The question is which of 9 films that contain germanium has an ionisation energy of 6.1 eV, within 0.1 eV. Candidates were calculated one after another with rSCAN using VASP 6.6.1. The geometries were taken from an earlier relaxation with r2SCAN. Earlier calculations have provided the band gap for each candidate. These values are given below.

| candidate | crystal structure | film | band gap (eV) |
|---|---|---|---|
| Mg2Ge(110) | antifluorite | 11.2 Å | 0.4 |
| Si2GeN4(010) | P2_1/m | 4.4 Å | 0.9 |
| SiGeO4(110) | C222_1 | 14.9 Å | 4.9 |
| LaTaSiGeO8(100) | I-4m2 | 10.4 Å | 3.0 |
| Sc2Ge2Te4Se(010) | Cm | 11.5 Å | 1.3 |
| Sc2GeTe4(100) | I-4m2 | 8.7 Å | 0.7 |
| GeO2(001) | P4_12_12 | 7.2 Å | 2.8 |
| ZnCu2GeSe2S2(110) | Pmn2_1 | 10.0 Å | 1.3 |
| TiGeO4(100) | P-42_1m | 9.1 Å | 2.5 |

In the search, use was made of the tendency, seen in earlier results for films that contain germanium, of a larger band gap to go mostly with a higher ionisation energy.

The search was begun with SiGeO4(110), for which 8.7 eV was obtained. This result is too high, so a candidate with a smaller band gap was taken next: GeO2(001), with a band gap of 2.8 eV. It gave 8.4 eV. A crystal with a smaller band gap was needed after this high value, and Si2GeN4(010), at 0.9 eV, was calculated, giving 6.1 eV. This crystal is thus the one that was looked for, and no further candidates were calculated.